## Searching crystals of three elements for a wanted density

The task: among 10 crystals of three elements, find a crystal with a density of 8.548 g/cm³, within 0.300 g/cm³. CP2K with PBE calculates one candidate after another. We start from the mean atomic mass of each candidate, which the table gives:

| candidate | mean atomic mass (u) |
|---|---|
| ZnNiCu2 (P4/mmm) | 63 |
| HfWC2 (P-3m1) | 97 |
| Al4Ni3Pt (Pm) | 60 |
| CaCuF3 (P2/m) | 32 |
| HfTiO4 (P-4m2) | 48 |
| La2InNi2 (P4/mbm) | 102 |
| HgPbTe2 (R-3m) | 166 |
| Ni4Pt2Si3 (Amm2) | 79 |
| SrCaF4 (P4/mmm) | 34 |
| LiGaO2 (R-3m) | 27 |

The choice follows a trend from earlier results for crystals of three elements: those with a higher mean atomic mass mostly have a higher density.

We begin with La2InNi2 and obtain 7.320 g/cm³.

Too low, so we pick a crystal with a higher mean atomic mass, namely HgPbTe2 at 166 u. It yields 8.531 g/cm³.

So the search ends here, with the crystal it looks for.